Finding the biaxial strain in the (0001) plane at which Sc2Ge2Te5 (P-3m1) reaches a target mean nearest-neighbour distance

At which biaxial strain in the (0001) plane the mean nearest-neighbour distance of Sc2Ge2Te5 (P-3m1) comes to 2.8935 Å, within 0.0020 Å, is settled here by calculations with LDA in CP2K 2026.2. Only the settings -2.4, -1.2, 0, +1.2 and +2.4 % were available for the runs.

At 0 %, the first run yields 2.8688 Å. It is known that stretching a crystal usually moves its atoms apart. With the present value too low, the next run therefore uses +1.2 %, which yields 2.8805 Å. According to a linear estimate from the last two runs, the target lies near +2.5 %. The closest available setting, +2.4 %, gives 2.8924 Å. This is within the tolerance, so the search ends here.